## A crystal with a given volume per atom among crystals that contain vanadium

The aim is to find, among 13 crystals that contain vanadium, one with a volume per atom of 9.71 Å³ ± 0.80 Å³. Candidates are calculated one by one with r2SCAN in the unnamed code. The table below gives the known mean atomic mass for each candidate.

```
candidate	structure	mean atomic mass (u)
VI	CsCl type	89
VSi2	P6_422	36
VSb	zinc blende	86
V2O3	corundum	30
BiVO4	I4_1/a	54
V3Au	Cu3Au type	87
VO2	rutile	28
VH2	fluorite	18
Tl3VSe4	I-43m	122
ZrVOs3	cubic perovskite	143
CsVO3	cubic perovskite	46
SrVO3	cubic perovskite	37
V3Ge	Pm-3n	56
```

Earlier data on crystals that contain vanadium show a trend. A higher mean atomic mass mostly comes with a larger volume per atom.

V3Au is calculated first. The volume per atom is 14.49 Å³.

The value is above the target, so we pick a lower mean atomic mass. V3Ge has 56 u and gives 13.30 Å³.

This is too high. A crystal with a lower mean atomic mass is next: SrVO3, with 37 u. It gives 11.34 Å³.

Linear estimate: a mean atomic mass of about 21 u. Nearest candidate left: VH2, with 18 u. Result: 6.12 Å³.

A straight line through the last two results puts the target at a mean atomic mass of about 31 u. Of those left, V2O3 is nearest, with 30 u. It gives 10.00 Å³.

This is the crystal sought. The search ends after five runs.